The aim is a mean nearest-neighbour distance of 2.6913 Å (tolerance 0.0020 Å) for Ti2TaNbAl12 (Pmmm), to be reached by varying the strain along [100] under uniaxial stress. Calculations use PBEsol in VASP 6.6.1. Runs can be carried out only at -2, -1, 0, +1 and +2 %, with no intermediate settings.

The first run, at +1 %, gives 2.7074 Å. -1 % is chosen next because the value is too high and stretching a crystal usually moves its atoms apart. This run gives 2.6910 Å. The search is complete after two runs, since this value matches the target within the tolerance.